**Search over share of O replaced by N for a target lattice parameter b of Si3SnO8 (C2/m)**

This search looks for the share of O replaced by N at which Si3SnO8 (C2/m) reaches a lattice parameter b of 5.726 Å, within 0.002 Å. I ran the calculations with PET-OMat-S+D3(BJ) in UPET 0.3.1. Only the settings 0, 4.17, 6.25 and 12.5 % are open to me for calculations.

The first run, at 4.17 %, gave 5.702 Å. The value is below the target. To find the direction, I tried 6.25 %, which gave 5.707 Å. A straight line through the last two runs reaches the target at about 14.2 %. The nearest available setting is 12.5 %, which gave 5.726 Å. The result lies within the tolerance of the target, so no further runs are needed.

For reference, I collect every run from this section below, in the order they were carried out.

| share replaced (%) | b (Å) |
|---|---|
| 4.17 | 5.702 |
| 6.25 | 5.707 |
| 12.5 | 5.726 |